This section determines the biaxial strain in the (100) plane that brings the minimum direct gap of Ba2ZrSnO6 (P4/mmm) to 3.526 eV, to within 0.040 eV, using r2SCAN as implemented in VASP. The atomic positions and cell shapes were optimized in advance with another method, PBEsol. Calculations are available only at the settings -1.5, 0, +1.5 and +3 %.

At 0 %, the first calculation yields 3.233 eV. The value is below the target, and one result alone does not indicate the direction to go. A second run at +3 % gives 2.638 eV.

From the last two runs, a linear estimate puts the target at roughly -1.5 %. At -1.5 %, the nearest setting available, the result is 3.501 eV. Since this value is within the tolerance of the target value, no further runs are needed.

The complete sequence of runs is shown in the table that follows, from first to last.

```
strain (%)  minimum direct gap (eV)
0                             3.233
3                             2.638
-1.5                          3.501
```